We look for the biaxial strain in the (0001) plane that brings the band gap of AlN (wurtzite) to 4.26 eV, to within 0.02 eV, calculating with LDA in CP2K. The settings available for the runs were -0.75, 0, +0.75 and +1.5 %, and no others.

Starting with 0 %, we get 4.58 eV.

This is too high, but a single point does not show the direction, so we make a second run at +1.5 %. The result is 4.26 eV.

That is close enough to the target of 4.26 eV, and the search stops after two runs.